## Searching crystals of space group R-3 for a specified density

Which of 11 crystals of space group R-3 has a density of 12.75 g/cm³, within 0.20 g/cm³, is determined by calculating the density of one candidate at a time with r2SCAN in the unnamed plane-wave code.

Known values of the mean atomic mass are available for all candidates and are given in the following table.

```
candidate	mean atomic mass (u)
La2MnNiO6	48.7
La2ScFeO6	47.5
ZnSiO3	28.3
Zr3Au4	151.7
ZnPbO3	64.1
ZnSnO3	46.4
ZnSnF6	37.3
YScO3	36.4
MgHfF6	39.6
MgNiO3	26.2
ZnGeO3	37.2
```

Earlier results show that for crystals of space group R-3 the density is mostly higher when the mean atomic mass is higher. The choice of candidates follows this trend.

Starting with ZnPbO3, the calculated density is 8.68 g/cm³. With the value too low, the next choice is Zr3Au4, whose mean atomic mass of 151.7 u is higher. The calculation gives 12.86 g/cm³. The result agrees with the target of 12.75 g/cm³ within the tolerance, and this crystal is therefore the one that was sought.